Goal: among 10 crystals that contain chlorine, find one whose band gap is 1.912 eV within 0.200 eV. Method: r2SCAN+rVV10 calculations in VASP 6.6.1, one candidate after another. The crystal structures were relaxed beforehand with a different method, PBE+D3(BJ). The following table shows each candidate with its known mean atomic mass.

| candidate | mean atomic mass (u) |
|---|---|
| MgCdCl4 (C2/m) | 46.4 |
| Bi4AsTe4Cl (C2/m) | 145.7 |
| TiCl4 (P2/c) | 37.9 |
| SbI3Cl2F6 (P-1) | 57.3 |
| CdBiClO2 (P2_1/m) | 77.8 |
| WMoP2Cl2 (P-6m2) | 68.8 |
| Mg2ZnCl6 (C2/m) | 36.3 |
| TaInAs2Cl2 (Pm) | 86.1 |
| AuBiSbCl (P3m1) | 140.8 |
| InCuAsCl (R3m) | 72.2 |

To decide which candidate to try, we use what is known about crystals that contain chlorine. Earlier results show that those with a higher mean atomic mass mostly have a smaller band gap. Starting with InCuAsCl, we obtain 0.000 eV. The value is short of the target, so a crystal with a lower mean atomic mass comes next. For Mg2ZnCl6, with 36.3 u, the result is 5.320 eV. From the last two results, a straight line points to a mean atomic mass near 59.3 u. SbI3Cl2F6 is nearest among those left, with 57.3 u, and gives 1.901 eV. This crystal meets the target of 1.912 eV within the tolerance. The search ends here, after three runs.